## The share of Ca replaced by Pb at which CaSe (rock salt) reaches a given transverse speed of sound

The runs below search for the share of Ca replaced by Pb that gives CaSe (rock salt) a transverse speed of sound of 2.4 km/s, allowing 0.1 km/s either way. They were done with PET-OMAD-S in UPET 0.3.1. The settings covered by the runs are 0, 25, 50, 75 and 100 %. No other settings can be checked with this data.

Starting at 75 %, the calculation gives 1.8 km/s. The result lies below the target. To learn which way to go, a second run is made at 25 %, giving 2.4 km/s. This is within the tolerance, and the search ends after two runs.